The question addressed was which of 14 crystals that contain zinc attains a band gap of 2.031 eV, within 0.080 eV. The band gap was calculated successively for single candidates, using PBEsol+D3(BJ) with GPAW 26.7.0. The calculations were based on structures relaxed in advance with r2SCAN.

The mean atomic mass, already known for each candidate, is listed in the following table.

| candidate | mean atomic mass (u) |
|---|---|
| Zn2CdTe2Se (Cm) | 96 |
| ZnSn2O3 (Cmm2) | 58 |
| ZnSe (P6_3mc) | 72 |
| ZnGa2In2CuO8 (Pm) | 45 |
| RbZn4As3 (P4/mmm) | 71 |
| Ca3ZnO4 (P-6m2) | 31 |
| ZnCdHg2Se2S2 (Pmm2) | 100 |
| Mg2ZnHgTe3S (Pmm2) | 91 |
| MgZn3O4 (Pm) | 36 |
| ZnCd5Se3S3 (P3m1) | 80 |
| Zn2GaAgS4 (Pmn2_1) | 55 |
| ZnBeO2 (I-42d) | 27 |
| MgZnO2 (R3m) | 30 |
| Zn5HgTe6 (Pm) | 108 |

In earlier results for crystals that contain zinc, candidates with a higher mean atomic mass mostly showed a smaller band gap. The search is directed accordingly.

1. The calculations began with ZnGa2In2CuO8, whose band gap came out as 0.000 eV.
2. Since the last result was too low, a candidate with a lower mean atomic mass was taken. For ZnBeO2 (27 u), 2.685 eV was obtained.
3. Drawing a straight line through the previous two results pointed to a mean atomic mass of about 31 u. Among those left, Ca3ZnO4 (31 u) was closest. Its result was 2.057 eV.

This crystal is therefore the one that was sought, and the search is ended.